Picking out a crystal with the right density from crystals of three elements

We have 14 crystals of three elements, and we want to find one with a density of 12.465 g/cm³, within 0.200 g/cm³. The density is calculated with LDA in VASP, one candidate at a time. We already know the mean atomic mass of every candidate. It is shown in the table below.

| candidate | mean atomic mass (u) |
|---|---|
| InNiSn (I4/mmm) | 97.4 |
| Zn5CdS6 (P3m1) | 52.6 |
| Al3InSb4 (Pmm2) | 85.4 |
| YInN2 (P4/mmm) | 57.9 |
| Cr2GaC (P6_3/mmc) | 46.4 |
| Al7AsP6 (R3m) | 32.1 |
| Cu3Ag2Pt (P4mm) | 100.2 |
| GaAlN2 (P-6m2) | 31.2 |
| NiIrSi4 (P4/mmm) | 60.5 |
| ZrTi3O8 (Pm) | 30.2 |
| HfVO4 (I-4m2) | 48.9 |
| Pb2SeS (R-3m) | 131.4 |
| MgZn3O4 (P3m1) | 35.6 |
| SiGeS4 (P-4m2) | 38.2 |

Earlier results for crystals of three elements show that those with a higher mean atomic mass mostly have a higher density as well. We can use this to guide our choice among the candidates. To begin, we calculate SiGeS4 and obtain a density of 3.104 g/cm³. Since the value is too low, a crystal with a higher mean atomic mass is chosen next. This is Cu3Ag2Pt, with 100.2 u, and it gives 12.515 g/cm³. This matches the target of 12.465 g/cm³, so this crystal is the one we were looking for. The search took two runs.